Finding a crystal with a set mean nearest-neighbour distance among crystals that contain arsenic

Which of 10 crystals that contain arsenic had a mean nearest-neighbour distance of 2.98 Å, within 0.01 Å? We calculated one candidate after another with PET-OMat-S in UPET 0.3.1.

Each candidate's mean atomic mass, known beforehand, is listed here.

| candidate | structure | mean atomic mass (u) |
|---|---|---|
| In3As2P | Imm2 | 87.5 |
| Ca3Zn6Bi2As3P | P31m | 79.1 |
| Mg4As2Se | P4/mmm | 46.6 |
| Cd2Sn2AsP3 | C2 | 78.8 |
| Al3GaAs3P | Pm | 50.8 |
| Al3In3As5P | P3m1 | 69.2 |
| Al5AsP4 | I-4 | 33.4 |
| BaLa3As3S | P-6m2 | 101.4 |
| LaRh2As2 | P4/nmm | 98.9 |
| CaAuAs | P6_3/mmc | 104.0 |

In earlier results for crystals that contain arsenic, the mean nearest-neighbour distance was mostly larger when the mean atomic mass was higher. The candidates were chosen with this in mind. We started with Al3GaAs3P, which gave 2.43 Å. Too low: the next choice was BaLa3As3S, whose mean atomic mass was higher at 101.4 u. The result was 2.98 Å. This was the crystal being looked for, and the search ended there.